# A target mean nearest-neighbour distance in crystals of three elements

Which of these 13 crystals of three elements has a mean nearest-neighbour distance of 1.9205 Å, within 0.0300 Å? We'll check them one by one, using PBE in VASP 6.6.1.

First, the mean atomic mass. We already have it for all of them:

| candidate | structure | mean atomic mass (u) |
|---|---|---|
| TbGa5Co | P4/mmm | 80.9 |
| TiIrSi2 | Pmn2_1 | 74.1 |
| MgIn3Pt2 | R3m | 126.5 |
| InAlN2 | Pmn2_1 | 42.5 |
| Ge3Sn2Pb3 | Pm | 134.6 |
| TiTa2W3 | P2/m | 160.2 |
| TiSiC2 | P6_3mc | 25.0 |
| Ge3Sn3N8 | R-3m | 49.0 |
| CdPb2Cl6 | I4/mmm | 82.2 |
| ZnCdSe2 | P-4m2 | 83.9 |
| TiFe3O6 | R3 | 31.1 |
| V2Zn3O8 | Cmce | 32.8 |
| LiAuCl2 | P3m1 | 68.7 |

In crystals of three elements, earlier results link the two. A higher mean atomic mass mostly means a larger mean nearest-neighbour distance. We let that steer the choice.

1. For TiTa2W3, the mean nearest-neighbour distance is 2.7670 Å. That's our starting point.
2. Above target. Next is LiAuCl2, whose mean atomic mass is lower, at 68.7 u. We get 2.3792 Å.
3. Too high. So next we want a lower mean atomic mass. That's TiSiC2, at 25.0 u. It gives 1.9402 Å.

This crystal fits. The search ends here.